The aim is to find, among 11 crystals that contain bromine, a crystal whose minimum direct gap is 5.325 eV to within 0.200 eV. Candidates were calculated one after another using PBE0 in PySCF. The crystal structures used here had previously been relaxed with PBE. For every candidate, the mean atomic mass is known beforehand and given below.

| candidate | structure | mean atomic mass (u) |
|---|---|---|
| LiBr | NiAs type | 43.42 |
| RbBr | CsCl type | 82.69 |
| RbBr | rock salt | 82.69 |
| K3BrCl2 | Immm | 44.68 |
| RbKIBr | P4/mmm | 82.84 |
| LaBr3 | P6_3/m | 94.66 |
| RbSnBr3 | cubic perovskite | 88.78 |
| CsBr | CsCl type | 106.41 |
| CsBr | rock salt | 106.41 |
| KBr | rock salt | 59.50 |
| InBr | CsCl type | 97.36 |

The selection is guided by earlier results for crystals that contain bromine: in these, a higher mean atomic mass mostly goes with a smaller minimum direct gap.

For LiBr, the first candidate, the calculated minimum direct gap is 6.747 eV. The next candidate is KBr, selected for its higher mean atomic mass of 59.50 u, since the previous value was too high. Its result is 6.276 eV. The last two results define a straight line. It reaches the target at a mean atomic mass of about 91.97 u. Among those left, LaBr3 is closest, at 94.66 u, and gives 5.340 eV. For LaBr3, the value of 5.340 eV is close enough to 5.325 eV, and the search is complete.